For 10 crystals that contain phosphorus, the aim was to find one with an effective electron mass of 0.362 mₑ, within 0.010 mₑ. The effective electron mass was obtained one candidate at a time, with LDA in SIESTA 5.4.2. Before these calculations, the structures were relaxed with PBEsol.

The table below gives the band gap for each candidate, as obtained in earlier calculations.

```json
[
  {"candidate": "AlGa4P5", "structure": "R3m", "band gap (eV)": 1.4},
  {"candidate": "Ga4InP5", "structure": "R3m", "band gap (eV)": 1.1},
  {"candidate": "AlGa2P3", "structure": "P3m1", "band gap (eV)": 1.5},
  {"candidate": "Ga5SbP4", "structure": "I-4m2", "band gap (eV)": 0.7},
  {"candidate": "ZnBeGeSnP4", "structure": "I-4", "band gap (eV)": 1.0},
  {"candidate": "NaLiAsPN4", "structure": "I-4", "band gap (eV)": 3.9},
  {"candidate": "AlP", "structure": "wurtzite", "band gap (eV)": 1.8},
  {"candidate": "GaInP2", "structure": "P3m1", "band gap (eV)": 0.6},
  {"candidate": "Al2GaIn2As2P3", "structure": "Pm", "band gap (eV)": 0.6},
  {"candidate": "Al2BP3", "structure": "I-4m2", "band gap (eV)": 0.7}
]
```

The candidates were chosen with the help of earlier results for crystals that contain phosphorus, in which a larger band gap mostly goes together with a larger effective electron mass.

The first candidate taken was Ga5SbP4, and its effective electron mass came out as 0.141 mₑ. Too low, so the search moved to a larger band gap, choosing AlGa2P3 at 1.5 eV. It gave 0.361 mₑ. With this value the target of 0.362 mₑ is reached within the tolerance, and this crystal was taken as the answer after two runs.